Target: a density of 3.87 g/cm³, within 0.20 g/cm³. Candidates: 14 crystals of three elements. Method: PBE+D3(BJ) in VASP, one calculation per candidate. Each candidate's mean atomic mass is already available. Here they are.

| candidate | structure | mean atomic mass (u) |
|---|---|---|
| PtWS4 | C2/m | 84.53 |
| HgSiSb2 | R3m | 118.05 |
| InBAs2 | R3 | 68.87 |
| Ce2TeI2 | R-3m | 132.33 |
| Cu2WS4 | P-42m | 62.74 |
| TaMo3S8 | Pmm2 | 60.44 |
| Mg3CdO4 | P-43m | 31.17 |
| CoSnH3 | Cmcm | 36.13 |
| MgCdCl4 | P2/m | 46.42 |
| Sc2TeSe | P3m1 | 74.12 |
| Hf3TiS8 | P2/m | 69.98 |
| Hg3B2O6 | R-3c | 65.40 |
| TiPbCl6 | R3 | 58.47 |
| ZrTaSe4 | P-3m1 | 98.01 |

In earlier results for crystals of three elements, a higher density mostly came with a higher mean atomic mass, so the mean atomic mass serves as a guide.

1. The search opens with CoSnH3, and the result is 6.01 g/cm³.
2. Above target. Next is Mg3CdO4, chosen for its lower mean atomic mass (31.17 u), and it gives 4.00 g/cm³.

This crystal meets the target, so the search is done.